**Search over strain along [1-100] under uniaxial stress for a target mean nearest-neighbour distance of NaCrSe2 (R-3m)**

Using MACE 0.3.16 with MACE-MPA-0, I looked for the strain along [1-100] under uniaxial stress at which the mean nearest-neighbour distance of NaCrSe2 (R-3m) came to 2.6847 Å, allowing a deviation of 0.0003 Å. I was limited to runs at -1.5, -0.75, 0, +0.75 and +1.5 %, so no intermediate settings were tried.

I started at 0 %, which gave 2.6832 Å. The result so far was too low, and stretching a crystal usually moves its atoms apart. That pointed to +0.75 % as the next setting, which gave 2.6839 Å. A linear estimate from the previous two points gave about +1.61 %. I ran the nearest available setting, +1.5 %, which gave 2.6846 Å. That matched the target of 2.6847 Å within the tolerance, so I stopped.